This search determines the pressure that gives MgO (rock salt) a band gap of 4.619 eV within 0.030 eV. Each run is a PBEsol calculation in Quantum ESPRESSO. Results can be obtained for 0, 3, 6 and 9 GPa, and for no setting in between or beyond.

The search begins at 9 GPa, which gives 5.144 eV.

The first run used the setting at one end of the range. Its value was too high. Only settings on one side are left, so 3 GPa is next. It gives 4.812 eV.

The linear estimate from the last two runs is about -0.5 GPa. The closest setting that can be run is 0 GPa, and it gives 4.634 eV.

The result lies close enough to the target of 4.619 eV, so no further run is needed.